Selecting from crystals of space group C2 by formation energy

The target is a formation energy of −1.995 eV/atom, within 0.070 eV/atom. The candidates are 10 crystals of space group C2. Each is calculated in turn with r2SCAN in VASP 6.6.1.

From earlier calculations we have the following mean nearest-neighbour distances.

```
candidate       mean nearest-neighbour distance (Å)
V4WMoO16                                      1.734
Si3C2O10                                      1.476
Cu5Ag3O4                                      1.897
Sc3Al2InN6                                    2.126
ZnCd6Hg3Te8Se2                                2.745
WSnO5                                         1.902
MgZn5Al4N8                                    1.914
Al2Ga3In4BSb10                                2.621
TaVMo8Si3Ge3                                  2.536
ZrTiN2                                        2.161
```

The choice rests on earlier results for crystals of space group C2. There, a larger mean nearest-neighbour distance mostly comes with a higher formation energy.

The first candidate is V4WMoO16. Its formation energy comes out as −2.355 eV/atom. The value is too low. We choose WSnO5, whose mean nearest-neighbour distance is larger, at 1.902 Å. It returns −2.032 eV/atom. This crystal fits. The search is complete after two runs.